Aim of this experiment: find the strain along [111] under uniaxial stress that brings the mean nearest-neighbour distance of CeZrNi4 (F-43m) to 2.6165 Å (tolerance 0.0006 Å). Method: SevenNet-0, as implemented in SevenNet 0.13.0. No settings other than 0, +1, +2 and +3 % can be used for a run.

We begin with +2 %, which yields 2.6202 Å.

The value is above the target. A single run does not show the direction, so we try 0 % next and obtain 2.6292 Å.

A straight line through the last two runs reaches the target at about +2.8 %. The nearest available setting is +3 %, which gives 2.6164 Å.

The result is within the tolerance, which completes the search. In total we made three runs.